This section searches for the strain along [110] under uniaxial stress at which Si2GeSn (P-4m2) has a mean nearest-neighbour distance of 2.5038 Å, within 0.0007 Å. The runs use PBE in VASP. The data set covers -1.6, -0.8, 0, +0.8 and +1.6 % and no intermediate settings.

The first run, at 0 %, gives 2.4972 Å. So far the result is too low, and stretching a crystal usually moves its atoms apart. This points to +0.8 % as the next setting. It gives 2.5005 Å. A linear estimate from the previous two runs gives about +1.60 %. Next comes +1.6 %, the nearest available setting, with 2.5041 Å. This is within the tolerance, so the search ends here.